## Adjustment of strain along [110] under uniaxial stress to reach a target mean nearest-neighbour distance in Ni2Cu3 (I4/mmm)

The aim is to determine at which strain along [110] under uniaxial stress the mean nearest-neighbour distance of Ni2Cu3 (I4/mmm) reaches 2.523 Å, within 0.001 Å. This is addressed with calculations at the MEAM level in LAMMPS 22 Jul 2025. Calculations are available only at 0, +1, +2 and +3 %.

Starting at +1 %, the calculation gives 2.514 Å. The value is too low, and one run alone does not indicate the direction of change. A second run at 0 % is therefore made, giving 2.524 Å. The value is thus close enough to the target of 2.523 Å, and the search concludes. If interpolated between the runs, a value of exactly 2.523 Å is obtained at approximately +0.10 %.